Screening crystals of space group Cmc2_1 that contain phosphorus for a given formation energy

To find which of 13 crystals of space group Cmc2_1 that contain phosphorus has a formation energy of −0.389 eV/atom within 0.020 eV/atom, I calculated the candidates one by one with PBE in VASP 6.6.1. For all candidates, the mean atomic mass is known beforehand. The values are listed below.

| candidate | mean atomic mass (u) |
|---|---|
| Si2P2O | 26.82 |
| Mn6As3P | 58.54 |
| Nd2NiP2 | 81.82 |
| Co7As2P5 | 51.23 |
| Ga2InP3 | 57.86 |
| Co6As3P | 60.93 |
| Al3As2P | 43.63 |
| Co3SiP2 | 44.47 |
| WP2 | 81.93 |
| In3SbAsP | 95.35 |
| Al3AsP2 | 36.30 |
| Mn5NiP4 | 45.73 |
| VMn5P4 | 44.95 |

In earlier results for crystals of space group Cmc2_1 that contain phosphorus, the ones whose mean atomic mass is higher mostly have a formation energy that is higher. This trend, which I apply only within crystals of space group Cmc2_1 that contain phosphorus, guided the choice.

1. For the first candidate, Nd2NiP2, the calculation gives −1.202 eV/atom.
2. Since the result falls short of the target, the next candidate has a higher mean atomic mass. I took In3SbAsP (95.35 u) and obtained 0.008 eV/atom.
3. The value is above the target. Moving to a lower mean atomic mass, I calculated WP2, whose mean atomic mass is 81.93 u, and found −0.396 eV/atom.

The search therefore ends here, with this crystal as the one sought.